We search for the strain along [0001] under uniaxial stress that brings the mean nearest-neighbour distance of Ge3Sn (P3m1) to 2.5063 Å, within 0.0008 Å, using LDA calculations in VASP. The available settings are limited to -0.5, 0, +0.5 and +1 %.

We start at 0 % and obtain 2.5015 Å.

The current value is too low, and stretching a crystal usually moves its atoms apart. The search therefore moves to +0.5 %, which yields 2.5065 Å.

With the target of 2.5063 Å met within tolerance, no further run is needed. The search took two runs.

Between the runs, the interpolated setting for exactly 2.5063 Å is about +0.480 %.